# Finding, among crystals that contain barium, a crystal that meets a required static permittivity

We seek, among 8 crystals that contain barium, a crystal with a static permittivity of 10.79 to within 1.00. Each candidate is calculated in turn with PBE, using VASP 6.6.1. The table below gives the minimum direct gap of every candidate, taken from earlier calculations.

```
candidate          minimum direct gap (eV)
BaSnF6 (R-3)                           5.5
Ba2MgWO6 (Fm-3m)                       2.9
Ba2ZrPbO6 (Fm-3m)                      2.0
BaH2 (fluorite)                        2.1
Ba2ScNbO6 (Fm-3m)                      2.7
BaCNClO (P2_1/m)                       5.4
BaS (rock salt)                        2.3
Ba3CdF8 (Pm-3m)                        4.7
```

Earlier results for crystals that contain barium show that those with a larger minimum direct gap mostly have a lower static permittivity. This guides the choice among the candidates.

A first calculation, for BaSnF6, gives 5.03. Being too low, this points towards a smaller minimum direct gap. The candidate BaCNClO, with a minimum direct gap of 5.4 eV, gives 8.48. This is too low, so a crystal with a smaller minimum direct gap comes next: Ba3CdF8, whose minimum direct gap is 4.7 eV. It gives 11.42. The value lies within the tolerance, so this is the crystal the search was meant to find.